Biaxial strain in the (001) plane as a control on the strain normal to the plane of SrTiZnNi2 (Amm2)

Calculations with PET-OMat-S in UPET 0.3.1 are used to determine the biaxial strain in the (001) plane at which SrTiZnNi2 (Amm2) has a strain normal to the plane of −0.81 %, to within 0.20 %. Calculations are available only at the following settings: -2, -1, +1 and +2 %.

A first calculation at −1 % gives a value of 1.15 %.

The current value is too high, and the physics offers a clear guide here: a crystal that is stretched in a plane usually gets thinner across it. Following this, the search turns to +1 %, where the value is −0.91 %.

That result is close enough to the target, so no further runs are needed. In total the search took two runs.

Between the calculated points, exactly −0.81 % corresponds to roughly +0.90 %.